We search 11 indium-doped crystals for one with a change in volume per atom of -0.588 %, within 0.070 %, and calculate the change in volume per atom with PBEsol in VASP for one candidate at a time.

The candidates and their distances to the site's neighbours, known from earlier calculations, appear in the table.

```
candidate  crystal structure                                                               defect  mean distance to neighbours (Å)
MgZn3O4                 P3m1                                           In-doped, cell of 32 atoms                             2.10
Co4Si3Ge                  R3                                           In-doped, cell of 32 atoms                             2.63
Si7Ge                    R3m                                           In-doped, cell of 32 atoms                             2.54
NiSi3P4                I-42m                                           In-doped, cell of 32 atoms                             2.47
AlAgO2              P6_3/mmc                                           In-doped, cell of 32 atoms                             2.10
W3Si5Ge                   Cm                                           In-doped, cell of 27 atoms                             2.72
TlMo3Se3              P6_3/m                                           In-doped, cell of 28 atoms                             3.46
NaSnN                 P6_3mc                                           In-doped, cell of 24 atoms                             2.18
MgGa3Ni4                R-3m                                           In-doped, cell of 32 atoms                             2.58
TiSi                    Cmmm  In-doped, +0.8% biaxial strain in the (010) plane, cell of 32 atoms                             2.81
Ni2Ge               P6_3/mmc                                           In-doped, cell of 36 atoms                             2.59
```

For indium-doped crystals, earlier results show that the change in volume per atom mostly falls as the distance to the site's neighbours rises, with a larger distance to the site's neighbours giving a smaller change in volume per atom. This steers the search. Our first calculation, for In-doped NaSnN, yields a change in volume per atom of 0.889 %. Too high. We therefore turn to In-doped Co4Si3Ge, whose distance to the site's neighbours is larger at 2.63 Å, and obtain 2.035 %. The result for In-doped Co4Si3Ge moves away from the target, against the rule of thumb, so distance to the site's neighbours does not decide everything. We continue the search. We are above the target and move to a larger distance to the site's neighbours: In-doped TiSi, at 2.81 Å, yields 1.598 %. The last value lies above the target, so the next candidate needs a larger distance to the site's neighbours. We choose In-doped TlMo3Se3 (3.46 Å), which gives -0.616 %. The result identifies this crystal as the one sought, which completes the search.